**Target minimum direct gap of Si (diamond): search over thickness of a hydrogen-capped film with (311) faces**

The minimum direct gap of Si (diamond) is to reach 2.04 eV, within 0.04 eV, by choice of the thickness of a hydrogen-capped film with (311) faces. Runs use LAK in VASP 6.6.1. All calculations used structures relaxed earlier with HSE06. The available settings are limited to 6.6, 9.8, 13.1 and 16.4 Å.

The first run, at 13.1 Å, gives 1.86 eV. Too low, with no direction known from one run. A second run at 9.8 Å yields 2.06 eV. This is within the tolerance. The search is complete after two runs.